Finding the biaxial strain in the (0001) plane that gives NaTaN2 (R-3m) a desired band gap

We next determine the biaxial strain in the (0001) plane that gives NaTaN2 (R-3m) a band gap of 1.33 eV, within 0.02 eV, through a series of PBEsol calculations in Quantum ESPRESSO. Runs are available at 0, +1.5, +3 and +4.5 % and at no other settings.

The first run, at 0 %, gives 1.27 eV. Because the first run was already at a limit of the range and came out too low, the remaining choices all fall on one side. +3 % was next in line and produced 1.45 eV.

From a straight line through the last pair of results, the target should be reached near +1.0 %. The nearest setting available to us is +1.5 %, and it yields 1.37 eV. No available setting meets the tolerance. The target of 1.33 eV lies between the results for the neighbouring settings 0 % and +1.5 %, but neither is close enough. The nearer of the two is +1.5 %, at 1.37 eV, and a straight line between the two results reaches the target at about +0.9 %.